## Target mean nearest-neighbour distance for CoSi2 (fluorite): search over the pressure

For CoSi2 (fluorite), the pressure is to be found at which the mean nearest-neighbour distance comes to 2.261 Å, with a tolerance of 0.003 Å. The runs are done with LAK in VASP 6.6.1. No settings other than 0, 5, 10 and 15 GPa are accessible for the runs.

The search is started at 0 GPa, where 2.314 Å results.

It is known that pressure usually brings the atoms closer together. With the current value too high, the search was therefore moved to 5 GPa, which gave 2.295 Å.

Linear estimation from the last two runs points to about 13.9 GPa, so 15 GPa is used as the nearest setting. This yields 2.262 Å.

The target of 2.261 Å is reached within the tolerance. No further settings were tried.